Calculations with PBE, performed in Quantum ESPRESSO 7.5, were used to establish at which share of Al replaced by In the lattice parameter a of AlP (zinc blende) came to 5.6106 Å within a tolerance of 0.0200 Å. Only the settings 0, 25, 50, 75 and 100 % were accessible to the calculations.

At 50 %, the initial calculation yielded 5.7263 Å. The value was above the target. To establish the direction of change, a second run was made at 75 %, and it gave 5.8431 Å. The last two results, joined by a straight line, pointed to roughly 25 %. Since 25 % was the nearest available setting, the run was made there, giving 5.6141 Å. This met the target of 5.6106 Å within the tolerance, and no further runs were made.